The question addressed here is which share of Si replaced by Sn gives SiC (zinc blende) a maximum zone-centre vibration frequency of 786.5 cm⁻¹, to within 9.0 cm⁻¹. Runs are carried out with PBEsol in GPAW 26.7.0. The set of permitted settings is limited to 0, 25, 50, 75 and 100 %, and any run must use one of these.

The search begins at 100 %, where the value is 634.3 cm⁻¹.

Next is 50 %, which gives 714.2 cm⁻¹. It was chosen because the first run, at an extreme of the range, gave a value below the target, so only one side of the range was left to search.

A straight line through the last two runs reaches the target at about 5 %. The nearest available setting is 0 %, which gives 812.4 cm⁻¹.

The target therefore lies between the results at 0 % and 50 %, so the next run is at 25 %, between the two. It gives 782.7 cm⁻¹.

That lies within tolerance of the target of 786.5 cm⁻¹, and the search stops after four runs.